## Searching point defects in crystals that contain antimony for a target change in volume per atom

This search covers 15 point defects in crystals that contain antimony. The goal is a change in volume per atom of -1.780 % within 0.200 %, and we calculate candidates one at a time using SevenNet-0 in SevenNet 0.13.0. From earlier calculations, the distance to the site's neighbours is already known for every candidate:

| candidate | crystal structure | defect | mean distance to neighbours (Å) |
|---|---|---|---|
| In2SbP | R3m | 25% Sn | 2.8137 |
| Mn2NiPdSb2 | R3m | 25% V, +2% biaxial strain in the (0001) plane | 2.6017 |
| Ga3SbAsP | P3m1 | Te-doped, cell of 24 atoms | 2.7132 |
| Ga3In3SbAs5 | P3m1 | P-doped, cell of 48 atoms | 2.5038 |
| In4SbAs3 | Amm2 | 16.7% Sn | 2.7805 |
| SrHfSb2 | R-3m | Ge-doped, cell of 28 atoms | 2.9037 |
| Al2GaInSb4 | P-4m2 | Ge-doped, cell of 32 atoms | 2.7618 |
| AlBSb2 | P-4m2 | Ge-doped, cell of 32 atoms | 2.7211 |
| Nb2MnCoSb2 | R3m | Ni-doped, cell of 24 atoms | 2.6372 |
| FeSb3 | Im-3 | Ni-doped, cell of 32 atoms | 2.5880 |
| AlGa2Sb3 | I-4m2 | Zn-doped, −1% biaxial strain in the (001) plane, cell of 30 atoms | 2.6583 |
| MgSnSb2 | R3m | 14.3% Cu | 2.5895 |
| Na2Zn2SbAs | P4mm | 12.5% Li | 2.7323 |
| FeSb | Cmcm | Si-doped, cell of 32 atoms | 2.3596 |
| SrCaSb | I4/mmm | Sn-doped, cell of 30 atoms | 3.4149 |

Among point defects in crystals that contain antimony, a larger distance to the site's neighbours has mostly gone with a larger change in volume per atom in earlier results. We use that to guide the choice. Our first calculation is for In2SbP with 25% Sn and gives 1.872 %. Being too high, this points towards a smaller distance to the site's neighbours. The candidate Si-doped FeSb, with a distance to the site's neighbours of 2.3596 Å, gives -1.687 %. That fits the target of -1.780 %, so this crystal is the answer.